Search over pressure for a target lattice parameter c of Al3Ga3Sb2N4 (P3m1)

Calculations with rev-vdW-DF2, performed in VASP, were used to establish at which pressure the lattice parameter c of Al3Ga3Sb2N4 (P3m1) came to 20.7989 Å within a tolerance of 0.0700 Å. Only the settings 0, 2, 4 and 8 GPa were accessible to the calculations.

The first run, at 2 GPa, gave 21.6680 Å. The current value was too high, and because pressure usually shortens the lattice parameters, the search turned to the side this implied. At 4 GPa the result was 21.4104 Å. From a linear estimate based on the last two runs, the target was expected at about 8.7 GPa. The next run, at 8 GPa, gave 20.7531 Å. This value satisfied the tolerance set for the target, and the search finished after three runs in total.